## A search among films that contain zinc for a prescribed ionisation energy

Which of 12 films that contain zinc has an ionisation energy of 4.22 eV, to within 0.08 eV? To answer this, candidates are calculated one after another with PBEsol in GPAW 26.7.0. The band gap of each candidate is known from earlier calculations and is listed below.

| candidate | crystal structure | film | band gap (eV) |
|---|---|---|---|
| MnZnTe2(11-20) | R3m | 8.7 Å | 0.179 |
| Zn2TeS(11-20) | R3m | 8.1 Å | 1.862 |
| MgZn3S4(11-20) | P3m1 | 5.7 Å | 2.874 |
| SrZnAsF(100) | P4/nmm | 4.1 Å | 0.903 |
| ZnGeAs2(11-20) | R3m | 4.0 Å | 0.991 |
| ZnCdHgTe3(11-20) | P3m1 | 6.7 Å | 1.307 |
| Mg3Zn2O5(110) | – | 7 Å, Zn at the surface | 0.951 |
| ZnCd2Te3(010) | Imm2 | 13.5 Å | 1.282 |
| ZnSiBiAs(11-20) | R3m | 8.3 Å | 0.215 |
| SrZn2Sb2(10-11) | P-3m1 | 13.8 Å | 0.251 |
| ZnSb2O6(001) | P4_2/mnm | 14.0 Å | 0.719 |
| ZnCdTe2(110) | I-42d | 4.4 Å | 2.176 |

For films that contain zinc, earlier results indicate that the ionisation energy is mostly higher where the band gap is larger. This trend is used to choose the next candidate.

The first calculation, for ZnCdHgTe3(11-20), gives 5.13 eV. This is too high, so a crystal with a smaller band gap is taken next. The choice is SrZn2Sb2(10-11), with a band gap of 0.251 eV, and it gives 4.18 eV. Accordingly, this is the crystal sought, and the search is concluded.